**Adjusting the strain along [010] under uniaxial stress to set the minimum direct gap of Al4SbAsP2 (Pmm2)**

For Al4SbAsP2 (Pmm2), the question is which strain along [010] under uniaxial stress brings the minimum direct gap to 0.639 eV, within 0.008 eV. Runs with PBEsol in VASP settle it. We are restricted to the settings -2, -1, 0, +1 and +2 %, since these are the only ones for which calculations can be run.

At −2 %, the starting point, the result is 0.664 eV. The first run used a setting at one end of the available range, and its value came out too high. Only the settings on one side of it therefore remain, and the next is 0 %, which gives 0.603 eV.

The last two runs, joined by a straight line, point to roughly −1.2 %. At −1 %, the nearest available setting, the result is 0.639 eV. This is close enough to the target, and no further run is needed.